We search 10 films with (101) faces for one with a work function of 4.62 eV, within 0.03 eV. Each candidate is calculated separately with r2SCAN in VASP. Here is the mean nearest-neighbour distance of each candidate, taken from earlier calculations.

```
candidate     crystal structure    film  mean nearest-neighbour distance (Å)
TiNiSi4(101)             P4/mmm  12.6 Å                                 2.36
MnPt(101)                P4/mmm   8.9 Å                                 2.66
NiMo2(101)               I4/mcm   5.5 Å                                 2.43
PtS(101)               P4_2/mmc   6.0 Å                                 2.28
KNi2Se2(101)             I4/mmm   3.7 Å                                 2.46
TiAl(101)                P4/mmm   6.9 Å                                 2.77
YTi2S4I(101)             P4/mmm  12.4 Å                                 2.42
RhPb2(101)               I4/mcm   4.4 Å                                 2.75
TiSb2(101)               I4/mcm   6.5 Å                                 2.78
Al2Cu(101)               I4/mcm   9.4 Å                                 2.48
```

We use a trend from earlier results for films with (101) faces: where the mean nearest-neighbour distance is larger, the work function is mostly smaller.

For TiSb2(101), the first candidate, the work function is 4.45 eV. The value is below the target. We move to a smaller mean nearest-neighbour distance and try RhPb2(101) (2.75 Å), which gives 4.13 eV. RhPb2(101) does not follow the rule of thumb and lands further off. The mean nearest-neighbour distance is not the whole story. We go on. Since the result is too low, the next candidate has a smaller mean nearest-neighbour distance: Al2Cu(101), at 2.48 Å, giving 4.65 eV. This is the crystal we wanted. We stop here.